This search looks for a crystal among 13 crystals of three elements whose maximum atomic spin moment comes to 2.36 μB, to within 0.10 μB. Each is calculated in turn with r2SCAN in the unnamed code. Mean nearest-neighbour distance of the candidates, from earlier calculations:

```json
[
  {"candidate": "V3IrO8", "structure": "C2/m", "mean nearest-neighbour distance (Å)": 1.9075},
  {"candidate": "Fe2PdPt5", "structure": "I4/mmm", "mean nearest-neighbour distance (Å)": 2.7455},
  {"candidate": "Sr3VO4", "structure": "Pm-3m", "mean nearest-neighbour distance (Å)": 2.4918},
  {"candidate": "Zn5CoO6", "structure": "Cm", "mean nearest-neighbour distance (Å)": 1.9691},
  {"candidate": "MnCd3Te4", "structure": "P-43m", "mean nearest-neighbour distance (Å)": 2.7807},
  {"candidate": "MoSnO4", "structure": "I4_1md", "mean nearest-neighbour distance (Å)": 2.0225},
  {"candidate": "Y2NiO4", "structure": "I4/mmm", "mean nearest-neighbour distance (Å)": 2.0293},
  {"candidate": "V2WO6", "structure": "P4_2/mnm", "mean nearest-neighbour distance (Å)": 1.9360},
  {"candidate": "GdPtBi", "structure": "half-Heusler", "mean nearest-neighbour distance (Å)": 2.9205},
  {"candidate": "Fe2Co3Au3", "structure": "P4mm", "mean nearest-neighbour distance (Å)": 2.5259},
  {"candidate": "VSbO4", "structure": "I-4m2", "mean nearest-neighbour distance (Å)": 1.9855},
  {"candidate": "Sr2MnO3", "structure": "Immm", "mean nearest-neighbour distance (Å)": 2.1373},
  {"candidate": "TiCoO3", "structure": "R-3", "mean nearest-neighbour distance (Å)": 1.9050}
]
```

The choice follows a trend seen before in crystals of three elements. A larger mean nearest-neighbour distance there mostly means a larger maximum atomic spin moment. Run 1, MnCd3Te4: 4.53 μB. The result is above target, so Sr3VO4, with a smaller mean nearest-neighbour distance of 2.4918 Å, is next. It gives 2.49 μB. Result too high. Next candidate Sr2MnO3, mean nearest-neighbour distance 2.1373 Å, smaller than before. Result 3.17 μB. Sr2MnO3 goes the wrong way. Mean nearest-neighbour distance alone does not decide the outcome. Result too high. Next candidate Zn5CoO6, mean nearest-neighbour distance 1.9691 Å, smaller than before. Result 2.43 μB. This crystal is the one the search was looking for.